## Which strain along [001] under uniaxial stress gives ZnCd3Se4 (P2_1) the volume per atom I wanted

At what strain along [001] under uniaxial stress does ZnCd3Se4 (P2_1) reach a volume per atom of 26.501 Å³, within 0.009 Å³? I worked it out with Stillinger-Weber calculations in LAMMPS 22 Jul 2025. I can only run the calculations at 0, +0.5, +1 and +1.5 %, so the answer has to come from one of those settings.

My first run was at 0 %, which gives 26.379 Å³. At this point the value is too low. Since stretching a crystal usually gives it more volume, I moved to +0.5 %, which gave 26.441 Å³. Fitting a straight line to the last two points puts the target near +0.98 %, so I ran the closest available setting, +1 %, and got 26.503 Å³. This is close enough to 26.501 Å³, so no further runs were needed.